Biaxial strain in the (010) plane as a control on the mean nearest-neighbour distance of CoPt3Ge4 (Pm)

Using MACE-MPA-0 in MACE, we look for the biaxial strain in the (010) plane that brings the mean nearest-neighbour distance of CoPt3Ge4 (Pm) to 2.4657 Å, allowing a tolerance of 0.0007 Å. Calculations are available only at the following settings: -1.6, -0.8, 0, +0.8 and +1.6 %.

Starting at 0 %, the result is 2.4589 Å. The current value is too low, and the physics offers a clear guide here: stretching a crystal usually moves its atoms apart. Following this, the search turns to +0.8 %, where the value is 2.4624 Å. From a linear estimate based on the last two runs, the target should lie near +1.55 %. A run at the nearest available setting, +1.6 %, gives 2.4659 Å. That result is close enough to the target, so no further runs are needed. In total the search took three runs.